Here we go through 8 crystals that contain lithium, calculating the band gap of one at a time with HLE16 in VASP 6.6.1, until one reaches 6.916 eV within 0.200 eV. The structures used here come from an earlier relaxation with HSE06.

The known mean atomic mass of each candidate is given in the following table.

```
candidate  structure  mean atomic mass (u)
Li2LaAlO4       C2/m                    30
NaLi2Sb      Heusler                    40
Na5LiSb2      P4/mmm                    46
Li6PIO5        F-43m                    22
Li6PBrO5       F-43m                    18
Li3Sb          Fm-3m                    36
Na2LiSb      Heusler                    44
Li6PClO5       F-43m                    14
```

Earlier work on crystals that contain lithium shows that their band gaps mostly fall as their mean atomic masses grow, so the mean atomic mass of a candidate is a fair guide to its band gap. The search begins with Li2LaAlO4. Its calculated band gap is 2.205 eV. Since the value is too low, we move to Li6PClO5, which has a lower mean atomic mass (14 u). The result is 7.000 eV. This crystal meets the target of 6.916 eV, so the search stops after two runs.